## Screening crystals of space group Pmm2 that contain sulfur for a chosen value of the density

This section seeks, among 12 crystals of space group Pmm2 that contain sulfur, one whose density is 6.583 g/cm³ within 0.070 g/cm³. Each candidate is calculated in turn with vdW-DF-cx in SIESTA 5.4.2. For all candidates, the known mean atomic mass is given in the following table.

| candidate | mean atomic mass (u) |
|---|---|
| TiVW2S8 | 60.2 |
| CdHgSeS | 106.0 |
| W3SnSe4S4 | 92.9 |
| VW2MoS8 | 64.3 |
| Mo3SnSe4S4 | 70.9 |
| Zn4TeSe2S | 72.4 |
| WMo3Se2S6 | 68.5 |
| NbWSeS3 | 75.3 |
| NbVW2S8 | 64.0 |
| Re3SnSe4S4 | 93.5 |
| NbWTeS3 | 83.4 |
| HfVW2S8 | 71.1 |

Earlier results for crystals of space group Pmm2 that contain sulfur show that those with a higher mean atomic mass mostly have a higher density. This guides the choice among the candidates. With Zn4TeSe2S as the first candidate, the result is 5.195 g/cm³. Too low a result points to a higher mean atomic mass, and CdHgSeS, at 106.0 u, is calculated next, yielding 6.581 g/cm³. Here the tolerance is met, and this crystal is the one that was looked for.